This section determines, by calculation with PBE in FLEUR MaX-R8.1, the biaxial strain in the (0001) plane that gives NiCu3 (R-3m) a Fermi velocity of 5.473 ×10⁵ m/s to within 0.020 ×10⁵ m/s. All calculations use structures relaxed beforehand with PBEsol. At settings other than -2, -1, 0, +1 and +2 %, no runs could be done.

The search begins at +2 %, where the result is 5.326 ×10⁵ m/s. The value from the first run is too low, and that run used the extreme setting. Accordingly, the search continues on the one remaining side with 0 %, which gives 5.476 ×10⁵ m/s.

The result 5.476 ×10⁵ m/s at 0 % lies within the tolerance. The search ends after two runs. By interpolation between the runs, the setting that gives exactly 5.473 ×10⁵ m/s is about +0.04 %.